We looked for a crystal with an elastic constant C11 of 342.8 GPa, within 9.0 GPa, among 9 crystals that contain silicon. Each candidate was calculated in turn with PBE+D3(BJ) in the unnamed plane-wave code.

The mean nearest-neighbour distance of each candidate was known from earlier calculations and is listed in the following table.

```
candidate       mean nearest-neighbour distance (Å)
MgSiN2 (R3m)                                  1.782
SiSnS4 (P-4m2)                                2.295
ScInSiS (P3m1)                                2.560
SiSeS (P3m1)                                  2.372
Mg2SiSnO6 (R3)                                1.885
ZnSiN2 (R3m)                                  1.779
Si3As4 (P-43m)                                2.397
SiGeS4 (P-4m2)                                2.202
TiSiS4 (P-4m2)                                2.216
```

Earlier results for crystals that contain silicon had shown that those with a larger mean nearest-neighbour distance mostly had a lower elastic constant C11, and this guided the choice. The first candidate was SiSeS, whose elastic constant C11 came out at 182.6 GPa. Since the result was too low, the search moved to Mg2SiSnO6, a crystal with a smaller mean nearest-neighbour distance of 1.885 Å. Its value was 346.4 GPa. It was thus the crystal that had been looked for, with a result matching the target of 342.8 GPa.